This record follows a search through 12 crystals that contain boron for a refractive index of 1.8, within 0.1. Each candidate is calculated in turn with PBEsol, using VASP.

For each candidate, the band gap from earlier calculations is as follows.

```
candidate	structure	band gap (eV)
GaInB2N4	P2/m	1.53
GaB3N4	P-43m	3.60
Sr2BN2Cl	R-3m	2.41
GaBAsN	Cm	0.96
KBe2BO3F2	R32	6.16
B3SbO6	C2	3.86
AlGa2B3N6	Cm	2.88
BPO4	I-4	7.31
ScBN2	P3m1	1.91
LiPbBO4	I-4	1.39
ScGaB2N4	Cm	1.97
Al2GaBN4	Pm	3.67
```

In earlier results for crystals that contain boron, the refractive index was mostly lower when the band gap was larger. The next candidate is chosen with this in mind.

For the first candidate, KBe2BO3F2, the refractive index comes out as 1.5. The value lies below the target. The next candidate, B3SbO6, has a smaller band gap of 3.86 eV and yields 1.9. This is the crystal we were looking for, and the search ends here.